Target: a refractive index of 1.80, within 0.02, among 11 crystals of space group R-3m. Each candidate is calculated separately with r2SCAN in the unnamed code.

Earlier calculations give the band gap of every candidate, listed below.

\begin{tabular}{lr}
\hline
candidate & band gap (eV) \\
\hline
CdCN2 & 2.783 \\
NaYS2 & 2.709 \\
Cs4TiGeCl12 & 2.568 \\
Ca3LiMgB3N6 & 2.619 \\
LiCoO2 & 1.906 \\
YAuS2 & 2.139 \\
Ba3As2O8 & 5.166 \\
Sr3V2O8 & 4.102 \\
NaYO2 & 5.160 \\
ZrSi5N8 & 2.162 \\
ZnCN2 & 2.535 \\
\hline
\end{tabular}

Past results on crystals of space group R-3m point one way. A larger band gap usually comes with a lower refractive index, and that helps decide what to try.

1. Candidate 1 is LiCoO2, with a refractive index of 2.46.
2. That's too high, so next is a crystal with a larger band gap: NaYO2, at 5.160 eV. It gives 1.83.
3. The result is above the target, so the next candidate should have a larger band gap. Ba3As2O8 has 5.166 eV and comes out at 1.81.

This result fits, so this crystal is the answer and the search ends.